## Finding the strain along [100] under uniaxial stress that gives Ge9Pb (Imm2) a set mean nearest-neighbour distance

The task was to find the strain along [100] under uniaxial stress that brought the mean nearest-neighbour distance of Ge9Pb (Imm2) to 2.4816 Å, within 0.0004 Å. Calculations were done with PET-OMAD-S in UPET 0.3.1. The available runs covered -4.5, -3, -1.5 and 0 % and no other settings.

The first run, at 0 %, gave 2.4824 Å.

The value was too high. Since stretching a crystal usually moves its atoms apart, the next run used -3 %, which gave 2.4751 Å.

With the target between the values at -3 % and 0 %, the next choice was -1.5 %. This gave 2.4814 Å.

It was within the tolerance, so the search stopped there.